The goal is a maximum zone-centre phonon frequency without LO shift of 564 cm⁻¹, with a tolerance of 10 cm⁻¹, among 16 crystals that contain calcium. We work through them one by one with SevenNet-l3i5 calculations in SevenNet.

So before starting, here is the bulk modulus of each candidate, as found in earlier calculations.

| candidate | bulk modulus (GPa) |
|---|---|
| Ca3ZnO4 (P4/mmm) | 109.21 |
| Ca5Te4O (I4/mmm) | 34.15 |
| CaCuH3 (cubic perovskite) | 61.05 |
| CaSn2PbO6 (P4/mmm) | 145.40 |
| RbKCa2F6 (Fm-3m) | 45.97 |
| SrCa2F6 (P-3m1) | 75.98 |
| Ca2TiMnO6 (Fm-3m) | 169.79 |
| Ca2TiMoO6 (Fm-3m) | 173.65 |
| BaCaRu2O6 (P4/mmm) | 155.79 |
| Ca2In2O5 (Pmm2) | 83.97 |
| CaLaRu2O6 (Fm-3m) | 166.53 |
| CaZn3O4 (Amm2) | 99.49 |
| Ca2TiNbO6 (P4/mmm) | 174.09 |
| BaCaSn2O6 (P4/mmm) | 143.25 |
| CaZn2O3 (C2) | 102.43 |
| CaZn4CdO6 (Cm) | 107.73 |

Earlier results for crystals that contain calcium show that those with a higher bulk modulus mostly have a higher maximum zone-centre phonon frequency without LO shift. That gives us a way to choose the next candidate.

First we calculate SrCa2F6. The result is 354 cm⁻¹.

Since that's too low, we look for a higher bulk modulus. For BaCaSn2O6 the bulk modulus is 143.25 GPa, and the result is 752 cm⁻¹.

Fitting a straight line through the last two results gives a bulk modulus near 111.47 GPa. We pick Ca3ZnO4, at 109.21 GPa, the nearest one left, and get 562 cm⁻¹.

So this crystal is the match, and the search ends after three runs.